I want the strain along [001] under uniaxial stress that brings the volume per atom of BeBr2 (Ibam) to 26.31 Å³, within 0.05 Å³, and I find it through PET-MAD-S 1.6+D3(BJ) calculations in UPET 0.3.1. In this workflow I am limited to the settings -3, -1.5, 0, +1.5 and +3 %.

The first run, at 0 %, gives 26.57 Å³.

So far the result has been too high. Stretching a crystal usually gives it more volume, which is why I chose -3 % for the next run. The result was 26.02 Å³.

A linear estimate from the last two runs puts the target near -1.4 %, so I run at -1.5 %, the closest setting available. It gives 26.30 Å³.

The search is complete after three runs, as the result falls within the tolerance.